The question: at which pressure does the density of Y2C (R-3m) reach 5.12 g/cm³, within 0.02 g/cm³? We answer it with PBEsol calculations in VASP 6.6.1. The available settings are 0, 1.5, 3, 4.5 and 6 GPa. No other values can be run.

The search begins at 3 GPa, where the value is 4.93 g/cm³.

The value so far is too low. Since pressure raises the density, the next setting is 6 GPa. It gives 5.13 g/cm³.

This meets the target of 5.12 g/cm³. The search took two runs.